Searching crystals of space group I-4m2 for a desired band gap

Among 10 crystals of space group I-4m2, we look for one with a band gap of 0.953 eV, within 0.070 eV, calculating the band gap with PBE in SIESTA for one candidate at a time.

The following table collects the formation energy for each candidate, as obtained in earlier calculations.

| candidate | formation energy (eV/atom) |
|---|---|
| RbFeNiAs2 | -0.304 |
| CaFeCoSb2 | -0.152 |
| MgTa2PbN4 | -0.382 |
| GaTlF4 | -2.315 |
| AlSb2AsP2 | 0.066 |
| Al3Ga2In2Sb7 | -0.157 |
| Al3Ga2In2P7 | -0.444 |
| Y2ScInN4 | -1.419 |
| CaMgTa2N4 | -1.229 |
| Al3Ga2In2As7 | -0.385 |

We are guided by earlier results for crystals of space group I-4m2, in which a higher formation energy mostly came with a smaller band gap.

For Al3Ga2In2P7, the first candidate, we obtain 1.645 eV. The value lies above the target, so we move to AlSb2AsP2, whose higher formation energy of 0.066 eV/atom should help. It gives 0.000 eV. The last two results, joined by a straight line, suggest a formation energy of about -0.229 eV/atom. Among the remaining crystals, Al3Ga2In2Sb7 with -0.157 eV/atom is closest. Its result is 0.206 eV. This is too low, so we turn to a crystal with a lower formation energy: Al3Ga2In2As7, whose formation energy is -0.385 eV/atom. It gives 0.504 eV. At this point the search ends without a match. Going by the results so far and the rule that guided the search, the crystal we are looking for should have a formation energy between -0.444 eV/atom and -0.385 eV/atom, yet none of the untried candidates falls in that range. The closest we came was Al3Ga2In2As7, with 0.504 eV.